## Finding the pressure that gives TaNbS5 (Amm2) the wanted density

The question addressed here is at which pressure the density of TaNbS5 (Amm2) reaches 4.493 g/cm³, within 0.020 g/cm³, and calculations with GPAW 26.7.0 at the PBE level are used to answer it. Because runs can be performed only at 0, 1.5, 3 and 6 GPa, the discussion that follows is confined to these settings.

The first run, at 0 GPa, gives 4.165 g/cm³. The result so far was too low, and since pressure raises the density, the next run used 3 GPa, which gave 4.333 g/cm³. A linear estimate based on the two latest runs gives roughly 5.9 GPa, and the calculation at the closest available setting, 6 GPa, returns 4.484 g/cm³. This value is within the tolerance of the target, so no further runs were needed, and the search was complete after three runs.